Among 9 crystals of space group P-4m2, we look for one whose density comes to 3.61 g/cm³, allowing 0.40 g/cm³. The density is obtained with PET-OMat-S in UPET, candidate by candidate. The following table gives the mean atomic mass, known already, for all candidates.

| candidate | mean atomic mass (u) |
|---|---|
| Nb5CrGa2 | 82 |
| Ni3Pt3P2 | 103 |
| TiCo8W3 | 89 |
| BeSnS2 | 48 |
| Ti3VO8 | 27 |
| Zr2Hf4SiGeO16 | 52 |
| MnFeNi3Pt3 | 109 |
| LuYNi2Sb2 | 104 |
| TiNb3Co8 | 67 |

Earlier results for crystals of space group P-4m2 show that those with a higher mean atomic mass mostly have a higher density. This trend guides the choice of candidates. The search starts with Nb5CrGa2. Its density is 8.16 g/cm³. Since the value exceeds the target, the search moves to BeSnS2, whose mean atomic mass of 48 u is lower. Its result is 3.65 g/cm³. That matches the target of 3.61 g/cm³ within the tolerance, so this is the crystal that was looked for.